# Dependence of the lattice parameter c of Sn2TeSe (R-3m) on the pressure

The question is at which pressure the lattice parameter c of Sn2TeSe (R-3m) reaches 20.9010 Å, within 0.0400 Å. Calculations with PBEsol in VASP provide the answer. Only the settings 0, 1.5, 3 and 6 GPa can be examined, as the runs are restricted to these values.

At 0 GPa, the initial run yields 21.1130 Å. Because pressure usually shortens the lattice parameters, a result that is too high points to the side of the range where 3 GPa lies, and the run at that setting gave 20.6994 Å.

The straight line connecting the two latest results crosses the target at about 1.5 GPa, and the nearest available choice, 1.5 GPa, gives 20.8983 Å. This lies within the tolerance, and the search ended there.